Which of 14 crystals with the rock-salt structure has a transverse speed of sound of 2.94 km/s, within 0.10 km/s, is determined by calculating the transverse speed of sound of one candidate at a time with PET-MAD-S 1.6 in UPET.

The mean nearest-neighbour distance of each candidate is known from earlier calculations and is listed below.

```
candidate  mean nearest-neighbour distance (Å)
SnP                                      2.775
LaSb                                     3.274
LaO                                      2.575
SnAs                                     2.881
NiO                                      2.056
LiH                                      2.001
LiCl                                     2.560
ScC                                      2.341
InSe                                     2.933
LaS                                      2.947
HgTe                                     3.051
VN                                       2.053
YS                                       2.767
NaBr                                     2.975
```

For crystals with the rock-salt structure, earlier results indicate that the transverse speed of sound is mostly lower where the mean nearest-neighbour distance is larger. This trend is used to select the next candidate.

1. Starting with LiH, the calculated transverse speed of sound is 7.14 km/s.
2. Since the value exceeds the target, the search moves to a larger mean nearest-neighbour distance and takes HgTe (3.051 Å). Its result is 1.40 km/s.
3. A linear estimate from the last two results puts the target near a mean nearest-neighbour distance of 2.769 Å. The nearest remaining candidate is YS (2.767 Å), which yields 2.97 km/s.

The result agrees with the target of 2.94 km/s within the tolerance, and this crystal is therefore the one that was sought.